The strain along [111] under uniaxial stress at which the volume per atom of Ba2ZrPbO6 (Fm-3m) equals 15.09 Å³, to within 0.01 Å³, is found by calculations in GPAW 26.7.0 with WC. Runs can be carried out at -1, -0.5, 0, +0.5 and +1 % and at no other setting.

The search begins at 0 %, where the value is 15.05 Å³. The last result is too low, and stretching a crystal usually gives it more volume. Accordingly, +1 % is tried next. It yields 15.12 Å³. Fitting a straight line to the last two runs gives roughly +0.57 %. The closest setting is +0.5 %, where the value is 15.09 Å³. The deviation from the target 15.09 Å³ is within the tolerance. The search ends here.

The table below collects every run described so far, in the sequence in which they were performed.

```
strain (%)  volume per atom (Å³)
0                          15.05
1                          15.12
0.5                        15.09
```